Matching a target volume per atom within crystals of two elements

This search covers 13 crystals of two elements. The target volume per atom is 12.495 Å³, within 1.000 Å³. Candidates are calculated one after the other with PBE in the unnamed plane-wave code. Each candidate's mean atomic mass is already available:

```
candidate	structure	mean atomic mass (u)
Cu3O	P4/mmm	52
InW4	P6/mmm	170
MgH2	cubic Laves	9
Mg4Sn	Im-3m	43
MgH2	Cm	9
Hf2O	P-31m	124
SiBr5	P-43m	71
Ba4N	Pm-3m	113
SnO2	Pnnm	50
SiSb2	P4_2/nmc	91
MgO	Pmmm	20
Zr4Si3	I-43m	64
Be4Sb3	Im-3m	57
```

The choice uses a trend seen before in crystals of two elements. Crystals of this kind with a higher mean atomic mass mostly have a larger volume per atom.

The first candidate, SiSb2, gives 28.018 Å³. The result is too high. Next is a crystal with a lower mean atomic mass: MgO, with 20 u. It gives 12.495 Å³. This crystal meets the target. The search is complete.